The task is to determine the biaxial strain in the (100) plane that brings the Fermi velocity of TiTaMo2 (Imm2) to 4.45 ×10⁵ m/s within 0.01 ×10⁵ m/s. All runs use PBEsol in VASP. Calculations can be carried out for 0, +1, +2 and +3 % only, and at no other setting.

The first run, at 0 %, gives 4.35 ×10⁵ m/s. Result of the first run, made at an extreme setting: too low. This leaves settings on one side only. +1 % is run next and gives 4.39 ×10⁵ m/s. The last step went in the right direction but not far enough. The next run is at +2 %, further on. It gives 4.45 ×10⁵ m/s. The target of 4.45 ×10⁵ m/s is met within tolerance, and the search stops here.